With PBEsol in the unnamed plane-wave code, the density of 8 crystals of space group I4/mmm that contain fluorine is calculated in turn to find one within 0.100 g/cm³ of 4.376 g/cm³.

Known values of mean atomic mass for the candidates:

```
candidate,mean atomic mass (u)
ZnIn2F4,53.00
NaLi4F5,14.57
Li4CuF5,18.63
K2Na3F5,24.22
Sr2Ti2Sb2OF2,63.17
Sr2Ti2Bi2OF2,82.55
Sr2Ti2As2OF2,52.76
Sr2Ti2P2OF2,42.99
```

In earlier results for crystals of space group I4/mmm that contain fluorine, mean atomic mass and density mostly rise together, a higher mean atomic mass coming with a higher density. The next candidate is chosen accordingly. For Li4CuF5, the first candidate, the density is 3.367 g/cm³. The value is too low, so K2Na3F5 is tried next for its higher mean atomic mass of 24.22 u. It gives 2.632 g/cm³. Moving to K2Na3F5 took the result away from the target, so the mean atomic mass is only a rough guide. The search goes on. Because the value is too low, the search turns to ZnIn2F4, which has a higher mean atomic mass (53.00 u). The calculation gives 5.397 g/cm³. By a straight line through the last two points, the target lies at a mean atomic mass near 42.37 u. The closest candidate left, Sr2Ti2P2OF2 at 42.99 u, yields 4.308 g/cm³. That meets the target of 4.376 g/cm³, and the search stops after four runs.